To determine which of 13 crystals of space group Cmmm that contain oxygen has a minimum direct gap of 3.362 eV (tolerance 0.090 eV), successive PBE calculations were performed in GPAW, one candidate at a time.

The table below gives the formation energy of every candidate as known from previous calculations.

```
candidate,formation energy (eV/atom)
Ba3Ti2SnO9,-2.759
La2YAl3O9,-3.211
Zr2HfTiO8,-3.295
BaSr2Sn3O9,-2.166
TiTeO4,-1.856
NbAlO4,-2.751
Mg3SnO4,-2.020
SrCaZr2O6,-3.259
YTaO4,-3.135
Mg3GeO4,-2.092
HfTeO4,-2.095
Sr3ZrSn2O9,-2.547
ZrTeO4,-2.088
```

Among crystals of space group Cmmm that contain oxygen, earlier results show that a higher formation energy generally goes with a smaller minimum direct gap. This trend guided the choice of candidates.

We began with HfTeO4, for which the minimum direct gap was calculated to be 1.783 eV.

The result lies below the target. The next candidate, YTaO4, has a lower formation energy (−3.135 eV/atom) and gave 2.706 eV.

With the result below the target, the search moved to SrCaZr2O6, whose formation energy is lower at −3.259 eV/atom, and obtained 3.366 eV.

This crystal thus satisfies the target of 3.362 eV and concludes the search.